## AlP (zinc blende): finding the thickness of a film with (110) faces that gives a chosen minimum direct gap

The aim here is to find the thickness of a film with (110) faces that gives AlP (zinc blende) a minimum direct gap of 1.68 eV, within 0.01 eV. I ran the calculations with PBE in VASP. The available settings are 3.9, 7.8, 11.7 and 15.6 Å. No runs are possible between or beyond these values.

At 3.9 Å, the first run gave 2.44 eV. The first run, made at the limit of the available settings, produced a value that was too high. All remaining candidates therefore lay on one side of it, and of these I took 7.8 Å, which gave 1.82 eV.

The direction was right, but the step was too short, so the next run was at 11.7 Å. It gave 1.70 eV. That moved toward the target without reaching it. I continued to 15.6 Å and got 1.68 eV. Since this lies within the tolerance, no further runs were needed. The search took four runs in total.

I collect all the runs from this section in the following table, in the order in which they were made.

| thickness (Å) | minimum direct gap (eV) |
|---|---|
| 3.9 | 2.44 |
| 7.8 | 1.82 |
| 11.7 | 1.70 |
| 15.6 | 1.68 |